This search looked among 12 crystals of space group P3m1 that contain hydrogen for one with an elastic constant C11 of 106 GPa, within 3 GPa, calculating one candidate after another with PET-OMAD-S in UPET. The candidates, with their volume per atom from earlier calculations, were as follows.

| candidate | volume per atom (Å³) |
|---|---|
| AlGePbH | 18.68 |
| CaGaGeH | 16.93 |
| SrAlGeH | 18.72 |
| SrAlSiH | 18.37 |
| RbGaSbH | 25.67 |
| BaGaGeH | 20.59 |
| SrAlSnH | 21.41 |
| CaGeBH | 12.87 |
| SrGaSnH | 21.15 |
| BaAlSiH | 20.36 |
| SrGaSiH | 18.03 |
| BaGaSnH | 23.16 |

The choice was guided by earlier results for crystals of space group P3m1 that contain hydrogen, in which a larger volume per atom mostly went with a lower elastic constant C11.

The search began with SrGaSiH, which gave 133 GPa. The value was above the target. A larger volume per atom was needed, and BaAlSiH, at 20.36 Å³, gave 119 GPa. A straight line through the last two results put the target at a volume per atom of about 22.52 Å³. Of the candidates left, BaGaSnH came nearest, at 23.16 Å³, and gave 93 GPa. From the last two results, a linear estimate placed the target near a volume per atom of 21.76 Å³. The candidate closest to this, SrAlSnH with 21.41 Å³, gave 105 GPa. This was the crystal that was sought, and the search stopped after four runs.